Which of 10 crystals that contain magnesium has a minimum optical phonon frequency of 137.89 cm⁻¹, within 4.00 cm⁻¹? We calculated the minimum optical phonon frequency one candidate at a time with PBE in the unnamed code. Earlier calculations provide the volume per atom for the candidates, as summarised in the table.

```
candidate   structure  volume per atom (Å³)
MgZn2CdTe4      P-4m2                32.360
MgGa2Sb2         R-3m                26.947
MgZn3O4         I-42m                12.275
Mg6TeSe4S        P3m1                27.400
Mg2SiSnO6          R3                10.306
MgHgS2          P-4m2                24.868
Li3Mg        P6_3/mmc                20.225
MgCdSe2           R3m                28.305
MgAgP           P-62m                17.758
MgZn3O4          P3m1                12.294
```

In earlier results for crystals that contain magnesium, the minimum optical phonon frequency was mostly lower where the volume per atom was larger. The search uses this as a guide. The search began with MgAgP, with a result of 58.64 cm⁻¹. Too low, so a smaller volume per atom was needed next. MgZn3O4 (I-42m), with a volume per atom of 12.275 Å³, yields 136.47 cm⁻¹. The result falls within the tolerance, so this is the crystal the search was looking for.